The goal is a mean nearest-neighbour distance of 1.9004 Å, with a tolerance of 0.0400 Å, among 14 crystals that contain germanium. We work through them one by one with r2SCAN+rVV10 calculations in VASP. For each candidate the mean atomic mass is already available, as listed below.

```
candidate	structure	mean atomic mass (u)
SrRh2Ge2	I4/mmm	87.74
In4GeTe6S	P-3m1	110.80
ScGeBi3Se7	P3m1	108.11
Ge2BiSbS5	R3m	70.70
GeSn3Se4	Pm	93.08
SiGe3C2	P3m1	45.00
HfGeN2	P4/mmm	69.78
TiSiGe	P2	49.53
HfGeSe	P4/nmm	110.03
Ge2BiSb3Se8	Pm	96.52
Ge4Te3S	Pm	88.17
GeBi2Te4	R3m	143.00
ScGeBi3Te7	P3m1	136.48
ZrGeO4	I-4m2	37.98
```

For crystals that contain germanium, the mean atomic mass and the mean nearest-neighbour distance have mostly risen together in earlier results: a higher mean atomic mass, a larger mean nearest-neighbour distance. That tells us where to look next. So we try TiSiGe first, and the mean nearest-neighbour distance is 2.5763 Å. The value is above the target, so we move to ZrGeO4, with its lower mean atomic mass of 37.98 u. It gives 1.9274 Å. That is within the tolerance, so this crystal is the one we were looking for, found after two runs.